Among 10 crystals of space group I4/mmm, we seek a density of 8.6 g/cm³, allowing a deviation of 0.2 g/cm³. Calculations with PBE in the unnamed code proceed one candidate at a time.

We know the mean atomic mass of all candidates in advance, as the table below shows.

```
candidate   mean atomic mass (u)
ScAs4                       68.9
CaAs2                       63.3
Mn                          54.9
Nb3P                        77.4
MgH4                         5.7
LiB4O2                      11.7
GaIn3Sb2N2                  85.7
Sc2Hf                       89.5
ZnPb2N2                    101.6
Al2Si                       27.3
```

Within crystals of space group I4/mmm, a crystal with a higher mean atomic mass mostly also has a higher density, according to earlier results. The choice of the next candidate rests on this. We begin with Nb3P, which gives 7.8 g/cm³. Since the result falls short of the target, the next candidate has a higher mean atomic mass. We take Sc2Hf (89.5 u) and find 6.3 g/cm³. The result for Sc2Hf moves away from the target, against the rule of thumb, so the mean atomic mass is not all that counts. We continue the search. We are below the target and move to ZnPb2N2, whose mean atomic mass of 101.6 u is higher. This gives 8.7 g/cm³. This is the crystal the search looks for, and the search ends after three runs.